Calculations with RPBE in GPAW 26.7.0 tell us at which share of Au replaced by W the volume per atom of Au (bcc) equals 17.3 Å³ within 0.1 Å³. The available runs use 0, 25, 50, 75 and 100 %, and nothing lies in between.

The first run, at 100 %, gives 16.3 Å³. The search starts at the end of the available range, but the value there is too low. As a result, every remaining candidate lies on one side, and 75 % comes next. It yields 16.8 Å³.

A linear estimate from the last two runs puts the target near 50 %. We run the nearest available setting, 50 %, and obtain 17.2 Å³. That is close enough to the target of 17.3 Å³, and the search ends here.

The following table collects all the runs from this section in the order of calculation.

```
share replaced (%)	volume per atom (Å³)
100	16.3
75	16.8
50	17.2
```